Which of 9 crystals that contain silicon has a band gap of 1.48 eV, within 0.05 eV? The band gap is calculated with HSE06 in VASP, one candidate at a time. Before these calculations, the structures had already been relaxed with rVV10.

Each candidate comes with a known mean atomic mass:

```
candidate    structure  mean atomic mass (u)
Cr2SiGeSe6          R3                  67.9
SiSnC2           P-6m2                  42.7
Si3GeSn2C6       P-62m                  38.9
Si4Sn4Te9S3         P1                  91.6
Si2GeC           P-6m2                  35.2
Cr2SiGeTe6          R3                  97.0
Cr2SiGeS6           R3                  39.7
Si3Ge2SnC6       P-62m                  35.0
GeSiC2           P-6m2                  31.2
```

The choice of candidates draws on a trend seen in crystals that contain silicon. There, a higher mean atomic mass mostly goes with a smaller band gap. The first calculation is for GeSiC2. It yields 2.31 eV. This is above the target. A candidate with a higher mean atomic mass should help, and Cr2SiGeSe6 has one, at 67.9 u. Its result is 1.48 eV. It lies within the tolerance, so this is the crystal that was sought. The search took two runs.